The question to be answered is which of 13 crystals that contain aluminium has a density of 3.74 g/cm³, within 0.10 g/cm³. The density is calculated for one candidate at a time with PBE in VASP 6.6.1. Values of mean atomic mass, already available for all candidates, are listed here.

| candidate | structure | mean atomic mass (u) |
|---|---|---|
| Al5Co2Ni3 | P4mm | 43 |
| Al3Ru2 | R-3m | 57 |
| AlSi2B4 | P6/mmm | 18 |
| AlO2 | Pnma | 20 |
| Al2B4Bi | P4/mmm | 44 |
| Ta2AlF3 | P6/mmm | 74 |
| Al5Ga4In2BP12 | P1 | 43 |
| NbAl2N3 | P-3m1 | 31 |
| Al3B2Sb | P6mm | 37 |
| Al3Ga2Sb5 | P1 | 83 |
| Al5GaAs6 | C2 | 55 |
| AlSnH4 | P4/mmm | 25 |
| TaAl3O | R-3m | 56 |

For crystals that contain aluminium, earlier results indicate that the density is mostly higher where the mean atomic mass is higher. This trend is used in choosing the next candidate.

The search is begun with AlO2, for which 3.49 g/cm³ is obtained. A value below the target calls for a crystal with a higher mean atomic mass. The choice falls on AlSnH4 (25 u), which yields 3.72 g/cm³. This crystal meets the target within the tolerance, and no further candidates are examined after two runs.